Among 13 crystals that contain aluminium, one with an effective electron mass of 0.35 mₑ, within 0.01 mₑ, is to be found. Candidates are calculated one at a time with PBE+D3 in SIESTA 5.4.2. The crystal structures had been relaxed with a different method, PBE, before these calculations. Known band gap of the candidates, from previous calculations:

| candidate | structure | band gap (eV) |
|---|---|---|
| Al2Ga3InN6 | P-4m2 | 1.49 |
| Zn3AlGa2In3O12 | Cm | 1.41 |
| AlInCdO4 | R3m | 0.89 |
| ZnAl6SiN8 | Pm | 3.55 |
| Al3InO6 | R3 | 3.51 |
| LuAl2GaO6 | R3 | 3.62 |
| AlGa4P5 | I-4 | 1.67 |
| AlInO3 | R3c | 2.26 |
| Al2O3 | R-3c | 5.73 |
| AlGa2In2N5 | C222_1 | 0.78 |
| AlGaIn2O6 | R3 | 1.90 |
| AlGa2In2N5 | C222 | 0.78 |
| LaAl3O6 | R3 | 4.58 |

The choice was guided by earlier results for crystals that contain aluminium: where the band gap is larger, the effective electron mass is mostly larger as well.

The first candidate is Zn3AlGa2In3O12, with an effective electron mass of 0.20 mₑ.

Too low. Next comes LuAl2GaO6, whose band gap is larger (3.62 eV). Result: 0.36 mₑ.

With this, a crystal matching the target of 0.35 mₑ is identified. The search ends here.